### Tuning the lattice parameter a of LaAlO3 (cubic perovskite) through the share of La replaced by Bi

The aim of this part of the work was to locate the share of La replaced by Bi for which the lattice parameter a of LaAlO3 (cubic perovskite) equals 3.767 Å within a tolerance of 0.001 Å. The calculations were carried out with PBEsol in VASP 6.6.1. Since runs are possible only at 0, 25, 50, 75 and 100 %, the answer is restricted to these values.

The search started from 100 %, which gives a value of 3.754 Å. The opening run used an extreme setting and fell short of the target. This left settings on only one side to test, so 75 % was tried next and yielded 3.758 Å. Drawing a straight line through the last two points suggests that the target is reached at roughly 19 %. At the nearest available setting, 25 %, the calculation yields 3.767 Å. The result is thus within the tolerance, and the search concluded after three runs in total.